## Searching among crystals of space group Immm for a target heat capacity at 300 K

Looking for a heat capacity at 300 K of 23.4 J/(K·mol of atoms) within 0.3 J/(K·mol of atoms) among 12 crystals of space group Immm, calculating one candidate at a time with PET-OMAD-S in UPET.

From earlier calculations we already know the volume per atom for every candidate. Here they are:

| candidate | volume per atom (Å³) |
|---|---|
| Li9Bi2Sb | 17.931 |
| SiGe3O8 | 9.016 |
| Hf2TiC3 | 11.517 |
| ZrTa2C3 | 11.429 |
| Cu2Pt | 12.645 |
| HfSn3O8 | 12.251 |
| Sr2CuO3 | 14.182 |
| Rb6TeSe2 | 44.464 |
| TiTa2C3 | 10.604 |
| Li9BiSb2 | 17.477 |
| Ca5Se4S | 24.641 |
| Ca2AgPd2 | 21.168 |

Among crystals of space group Immm, a larger volume per atom mostly goes with a higher heat capacity at 300 K in earlier results. We use that to guide the choice.

Ca5Se4S goes first and gives 24.2 J/(K·mol of atoms). Too high, so we chose Ca2AgPd2, with a smaller volume per atom of 21.168 Å³. It gives 24.5 J/(K·mol of atoms). The result for Ca2AgPd2 goes against the guide, so there is more at play than volume per atom. We keep going. Since the value exceeds the target, the next candidate is Li9BiSb2, whose volume per atom is smaller at 17.477 Å³. Its result is 23.3 J/(K·mol of atoms). That matches 23.4 J/(K·mol of atoms) within the tolerance, so this is our crystal.